# Matching a chosen Debye temperature within a set of crystals that contain aluminium

We want to find, among 9 crystals that contain aluminium, one with a Debye temperature of 337 K give or take 20 K. Each candidate is calculated in turn using UPET with PET-OMat-S+D3(BJ). Each candidate's mean atomic mass is available from the outset and is listed below.

```
candidate      structure  mean atomic mass (u)
ScAlInN3              Cm                    38
Al3In3Bi3As2P         Cm                   103
Al3GaCd2Se8           C2                    72
Al7Sb3As4            R3m                    61
GaAlN2              P3m1                    31
Al4GaAs5            Imm2                    55
Al4GaInSb2As4         Cm                    70
Al2InSbAs2          Imm2                    73
Al6MoO12             R-3                    24
```

Previous results for crystals that contain aluminium show Debye temperature mostly decreasing as mean atomic mass increases, so the candidates are chosen with that in mind.

First up is Al3In3Bi3As2P. The calculation gives a Debye temperature of 219 K. That is too low, so we move to a crystal with a lower mean atomic mass: Al2InSbAs2, at 73 u. It gives 275 K. The last two results, joined by a straight line, point to a mean atomic mass near 40 u. Running ScAlInN3, whose mean atomic mass of 38 u is the nearest among those left, gives 513 K. Going by a straight line through the last two points, the target should sit at a mean atomic mass of about 64 u. The best match still available is Al7Sb3As4, with 61 u. Its result is 324 K. Since the value is within the tolerance, this is the crystal the search was meant to find.